Matching a wanted estimated Vickers hardness within crystals that contain aluminium

Here the goal is an estimated Vickers hardness of 5.13 GPa, to within 0.10 GPa, among 10 crystals that contain aluminium. I did the calculations one by one with PBEsol in the unnamed code. I collected the formation energy of the candidates from earlier calculations in this table:

| candidate | formation energy (eV/atom) |
|---|---|
| Al3GaIn2Sb6 (P3m1) | -0.0788 |
| Al6SbAsP4 (Cm) | -0.4533 |
| Al2GaInSb4 (P3m1) | -0.0862 |
| Al3AsPN (P3m1) | -0.4833 |
| Al7GaP8 (Pm) | -0.5523 |
| Al6Sb3As2P (P3m1) | -0.2497 |
| AlAs (wurtzite) | -0.4342 |
| Al2BSb2As (Cm) | 0.0303 |
| Al5As3P2 (R3m) | -0.4872 |
| Al2Ga2SbAs3 (Amm2) | -0.2798 |

For crystals that contain aluminium, earlier results show that those with a higher formation energy mostly have a lower estimated Vickers hardness, so I used that to guide the choice.

First I calculated Al3AsPN and got 5.89 GPa.

This is too high, so a crystal with a higher formation energy is next: Al2Ga2SbAs3, with -0.2798 eV/atom. It gives 5.50 GPa.

Fitting a straight line to the last two results, the target should be at a formation energy of roughly -0.0867 eV/atom. The closest remaining candidate is Al2GaInSb4 (-0.0862 eV/atom), which gives 3.86 GPa.

A linear estimate from the last two results gives a formation energy of roughly -0.2361 eV/atom, so I went with Al6Sb3As2P (-0.2497 eV/atom), the closest left, and got 5.08 GPa.

This crystal is the one I was searching for.